We wish to determine the thickness of a film with (11-20) faces that brings the mean nearest-neighbour distance of CaClF (P6_3/mmc) to 2.4267 Å, to within 0.0030 Å. The calculations are made in the unnamed code with r2SCAN. It should be kept in mind that runs are possible at 3.9, 5.9, 7.9 and 9.8 Å and at no other settings.

Our starting point is 5.9 Å, which gives 2.3764 Å. The value is below the target, but one run alone does not show which way to move. A second run at 9.8 Å yields 2.4272 Å. The value of 2.4272 Å at 9.8 Å lies within the tolerance of the target, 2.4267 Å, so no further runs are required. The search took two runs.